## How I picked one of the crystals of space group P2/m that contain copper for its shear modulus

The question is which of 13 crystals of space group P2/m that contain copper has a shear modulus of 69.04 GPa, within 1.00 GPa. I calculated the shear modulus one candidate at a time with EAM in LAMMPS. Here is the volume per atom for each candidate, taken from earlier calculations:

```
candidate   volume per atom (Å³)
CoNiCu2                    11.51
Ni2Cu3Au3                  13.61
NiCu2Ag                    13.34
Cu2AgPt                    13.65
Ni2CuAu5                   15.06
CoCu2Ag                    13.31
Fe2Ni4CuPt                 11.44
Fe2CoCu                    11.58
Co3Ni2Cu3                  11.31
Co2Cu                      11.34
Ni3CuPt2                   11.94
NiCu2Au                    13.02
Ni3Cu5                     11.63
```

Among crystals of space group P2/m that contain copper, a larger volume per atom has mostly gone with a lower shear modulus in earlier results. I relied on that when picking candidates. The first candidate is NiCu2Ag, and its shear modulus comes out as 22.67 GPa. To bring the value up, Co2Cu is chosen for its smaller volume per atom (11.34 Å³). Result: 62.06 GPa. That is too low. The next candidate has a smaller volume per atom. It is Co3Ni2Cu3, at 11.31 Å³, and it gives 68.95 GPa. So this crystal is the answer, after three runs.